Searching over the biaxial strain in the (100) plane for a wanted in-plane stress of ScGe (Cmcm)

For ScGe (Cmcm), we want to find the biaxial strain in the (100) plane at which the in-plane stress comes to -1.051 GPa, within 0.200 GPa. We answer this with calculations using PBEsol in VASP. To answer this, we work with a short list of settings: -1, -0.5, +0.5 and +1 %. No other settings can be used for the runs.

To start, we run the calculation at +1 %. It gives 1.830 GPa.

The value so far is too high. We know that more stretching needs more tensile stress, so the next setting should lie on the side this points to. We try -0.5 %, which gives -0.969 GPa.

This is within the tolerance, so we stop. In total the search needed two runs.